Which of 10 crystals that contain molybdenum has a density of states near the Fermi level of 0.550 states/eV per atom, within 0.020 states/eV per atom? We calculate the density of states near the Fermi level one candidate at a time with vdW-DF-C09 in SIESTA 5.4.2.

For each candidate we already know the mean atomic mass, as listed below.

| candidate | mean atomic mass (u) |
|---|---|
| LiMo3Te6 (P-3m1) | 106.04 |
| Nb3AlPtMo3 (Pmm2) | 98.58 |
| ZrHfW2Mo2 (Imm2) | 138.22 |
| TiMoN2 (P-6m2) | 42.96 |
| MoAs2 (I4/mmm) | 81.93 |
| NbMoO5 (Amm2) | 38.41 |
| VMoC (P3m1) | 52.97 |
| MoB (Cmcm) | 53.38 |
| MoSnTe4 (P3m1) | 120.84 |
| FeMoBiP (Pm) | 97.94 |

For crystals that contain molybdenum, earlier results link a higher mean atomic mass to a higher density of states near the Fermi level in most cases, and we pick candidates accordingly.

For Nb3AlPtMo3, the first candidate, we get 1.155 states/eV per atom. Too high, so we pick NbMoO5, with a lower mean atomic mass of 38.41 u, and get 0.342 states/eV per atom. Fitting a straight line to the last two results gives about 53.80 u for the mean atomic mass. The closest candidate left is MoB (53.38 u), which yields 0.439 states/eV per atom. A straight line through the last two results puts the target at a mean atomic mass of about 70.51 u. Of the crystals left, MoAs2 comes nearest, with 81.93 u. It gives 0.701 states/eV per atom. No untried candidate lies in the range the search now points to. The results and the search rule call for a mean atomic mass between 53.38 u and 81.93 u. The closest we get is 0.439 states/eV per atom, for MoB, so the search ends without a match.